The aim is to find, among 9 crystals of space group P4/mmm that contain chlorine, one with a shear modulus of 7 GPa, give or take 1 GPa. Candidates are calculated one by one with MACE-MPA-0 in MACE 0.3.16. From previous calculations, the mean nearest-neighbour distance of every candidate is known. The table lists them.

| candidate | mean nearest-neighbour distance (Å) |
|---|---|
| Na6IClO2 | 2.53 |
| CsCaI2Cl | 3.17 |
| CsSrI2Cl | 3.30 |
| MgZr2As3Cl | 2.67 |
| Li6BrClO2 | 2.13 |
| Li6IClO2 | 2.17 |
| CsSnI2Cl | 3.22 |
| CsBaI2Cl | 3.49 |
| LiAgBrCl | 2.81 |

Among crystals of space group P4/mmm that contain chlorine, a larger mean nearest-neighbour distance has mostly gone with a lower shear modulus in earlier results. That is used here to pick candidates.

The first candidate is MgZr2As3Cl, with a shear modulus of 35 GPa. Above target. Next is CsBaI2Cl, chosen for its larger mean nearest-neighbour distance (3.49 Å), and it gives 5 GPa. By a straight line through the two latest points, the target corresponds to a mean nearest-neighbour distance of about 3.44 Å. We pick CsSrI2Cl, at 3.30 Å, and get 7 GPa. That matches 7 GPa closely enough, so this crystal is the one.